## The share of Te replaced by Se at which Bi3SbTe6 (single layer) reaches a chosen lattice parameter a

The task is to find the share of Te replaced by Se at which the lattice parameter a of Bi3SbTe6 (single layer) reaches 4.3238 Å, within 0.0100 Å. We answer it with SevenNet-l3i5 calculations in SevenNet. Calculations are available only at 0, 33.3, 50, 83.3 and 100 %, so the answer has to be chosen from among these settings.

At 100 %, the first run gives a value of 4.1618 Å. We started at one end of the available settings, and the value there is too low. Only the settings on the opposite side can help, so the next run uses 83.3 % and yields 4.1967 Å. The linear estimate from the last two runs is about 22 %, so the next run is at the nearest available setting, 33.3 %. It gives 4.3182 Å. With this result inside the tolerance, the search is finished.